Which share of N replaced by C yields the wanted distance to the site's neighbours in YScGa4N6 (Cm)

Which share of N replaced by C gives YScGa4N6 (Cm) a distance to the site's neighbours of 2.179 Å? A deviation of up to 0.006 Å is accepted. The distance to the site's neighbours is calculated with SevenNet-l3i5 in SevenNet. Calculations can be done for 0, 5.56, 8.33 and 16.67 % and for no other setting.

Start at 0 %. This gives 2.136 Å.

The value from the first run is too low. That run used an extreme setting, so every remaining setting lies on one side. We try 8.33 % next and get 2.167 Å.

The step helped but fell short. Continuing to 16.67 % gives 2.196 Å.

8.33 % and 16.67 % are neighbours, and the target of 2.179 Å falls between their results. Neither is close enough. The better of the two is 8.33 %, at 2.167 Å. Between them, a straight line crosses 2.179 Å at about 11.8 %.

The following table gathers the runs above in the order made.

| share replaced (%) | mean distance to neighbours (Å) |
|---|---|
| 0 | 2.136 |
| 8.33 | 2.167 |
| 16.67 | 2.196 |